For Cs2CdPbCl6 (P4/mmm), we want the biaxial strain in the (001) plane that gives a minimum direct gap of 2.40 eV within 0.01 eV. Calculations with WC in SIESTA 5.4.2 settle this. We took the structures as relaxed with PBEsol and did not relax them again. Runs are possible only at the following settings: -0.5, 0, +0.5 and +1 %.

At 0 %, the first result is 2.34 eV.

The result lies too low. A single run shows no direction, so we add one at +1 %, giving 2.40 eV.

This meets the target of 2.40 eV within the tolerance, so no further runs are needed. In total the search took two runs.